Screening crystals of space group R3 that contain oxygen by their band gap

The target is a band gap of 4.04 eV, with a tolerance of 0.20 eV. There are 13 crystals of space group R3 that contain oxygen to choose from. We calculate them one at a time, with PBEsol in VASP.

Before we start, let us look at what is known. Earlier calculations provide the formation energy of each candidate. The table lists them.

```
candidate,formation energy (eV/atom)
Mn2FeAuO6,-1.22
LiZr2BiO6,-2.70
K2NbBiO6,-1.90
Li2TaAsO6,-2.19
LuY2ScO6,-3.57
LiHfTiBiO6,-2.65
MgZn4CdO6,-1.60
NaLiHfMoO6,-2.53
LiHgAs3O6,-1.16
GeSb2O6,-1.31
FeNiBi2O6,-1.18
Zr3HfZn4O12,-2.66
KLiBi2O6,-1.19
```

Earlier work on crystals of space group R3 that contain oxygen gives us a hint. If the formation energy is higher, the band gap is mostly smaller. We follow this hint when choosing. The first candidate is LiHfTiBiO6. Its band gap comes out as 2.63 eV. This falls short of the target. Next we look for a lower formation energy. We take LuY2ScO6, whose formation energy is -3.57 eV/atom. It yields 4.25 eV. This result is too high. So we pick a crystal with a higher formation energy. We choose LiZr2BiO6, whose formation energy is -2.70 eV/atom. It gives 3.10 eV. This search ends without finding the wanted crystal. The results so far narrow the formation energy down to a range. The search rule narrows it in the same way. That range runs from -3.57 eV/atom to -2.70 eV/atom. No untried candidate has a formation energy inside it. The closest we came was LuY2ScO6, at 4.25 eV.